Determination of the pressure at which MgZnO2 (C2/m) attains a specified mean nearest-neighbour distance

A value of the pressure is sought for which MgZnO2 (C2/m) has a mean nearest-neighbour distance of 2.090 Å, within 0.002 Å. The mean nearest-neighbour distance is calculated with r2SCAN+D3(BJ)-ATM using the unnamed code. The available settings are restricted to 0, 2.5, 5, 7.5 and 10 GPa.

The first run, at 0 GPa, gives 2.102 Å. Because pressure usually brings the atoms closer together, a value that is too high indicates on which side the search should continue. Accordingly, 5 GPa is tried next, and 2.085 Å is obtained. A linear estimate from the last two results places the target near 3.5 GPa. The closest setting available is 2.5 GPa, which yields 2.093 Å. Between the neighbouring settings 2.5 GPa and 5 GPa no further setting is available, and the target of 2.090 Å falls between their results. Neither result is within the tolerance. The best approximation is 2.093 Å, obtained at 2.5 GPa. By interpolation along a straight line, the target would be reached at about 3.4 GPa.